Sought here is a crystal among 11 crystals of space group P4/mmm that contain palladium with a maximum atomic spin moment of 3.77 μB, within 0.08 μB. Values come from PBE in VASP, one candidate at a time.

Each candidate's density of states near the Fermi level, known from earlier calculations, is shown in the table.

```
candidate  DOS within 0.2 eV of the Fermi level (states/eV per atom)
Fe3Pd2                                                          0.75
CoNi6Pd                                                         1.44
MnFePd2                                                         1.07
Mn2CoPd                                                         0.46
CoPd                                                            1.26
Ni3Pd                                                           1.73
Fe3Pd2Pt                                                        0.67
FePdIr6                                                         1.35
MnFePd6                                                         0.75
MnFe2Pd3                                                        0.73
Cr6PdRuN2                                                       1.07
```

The choice is guided by earlier results for crystals of space group P4/mmm that contain palladium: where the density of states near the Fermi level is higher, the maximum atomic spin moment is mostly smaller.

First up: MnFePd6, with a maximum atomic spin moment of 3.91 μB. With the value too high, MnFePd2 is tried next for its higher density of states near the Fermi level of 1.07 states/eV per atom. Result: 3.75 μB. That matches the target of 3.77 μB, so this is the crystal the search was looking for. Total: two runs.